## Finding the pressure for a set density in TiO2 (I4_1/amd)

At which pressure does the density of TiO2 (I4_1/amd) come to 4.084 g/cm³, within 0.010 g/cm³? Calculations with PBEsol in VASP 6.6.1 answer this. Runs are possible at 0, 3, 6, 9 and 12 GPa only.

At 0 GPa, the first calculation gives 3.896 g/cm³. So far the result is too low, and pressure raises the density. The next run therefore uses 3 GPa and yields 3.960 g/cm³. A straight line through the two latest results meets the target near 8.8 GPa. The closest available setting is 9 GPa, which gives 4.087 g/cm³. With this result inside the tolerance, the search concludes after three runs.